### Share of P replaced by Sb as a control on the density of Al3In3As2P4 (Cm)

The task is to find the share of P replaced by Sb at which the density of Al3In3As2P4 (Cm) reaches 4.82 g/cm³, within 0.04 g/cm³, using PBEsol calculations in VASP 6.6.1. The available settings were limited to 0, 25, 50, 75 and 100 %.

With the setting at 0 %, the first result is 4.10 g/cm³. With the first setting already at the limit of the range and its result too low, every remaining candidate lies on one side. Next in line is 50 %, with a result of 4.65 g/cm³. The last two runs, joined by a straight line, point to about 65 %. The run is made at 75 %, the nearest available setting, with a result of 4.83 g/cm³. That result lies close enough to 4.82 g/cm³, so no further run is needed.

In the table below, the runs described so far are listed in the order in which they were carried out.

```
share replaced (%)	density (g/cm³)
0	4.10
50	4.65
75	4.83
```